### Adjusting thickness of a film with (010) faces to reach a set density of states near the Fermi level for NiSb2 (Pnnm)

For NiSb2 (Pnnm), the thickness of a film with (010) faces that gives a density of states near the Fermi level of 0.514 states/eV per atom, within 0.002 states/eV per atom, is sought here with r2SCAN in VASP 6.6.1. PBE was used beforehand to relax the crystal structures. Calculations can be carried out only at the following settings: 6.4, 9.6, 12.8 and 15.9 Å.

The first run, at 9.6 Å, gives 0.519 states/eV per atom.

This is too high, and one run does not show which way to go, so a second run is made at 12.8 Å. It gives 0.514 states/eV per atom.

This meets the target of 0.514 states/eV per atom within the tolerance, and no further runs are needed after two runs.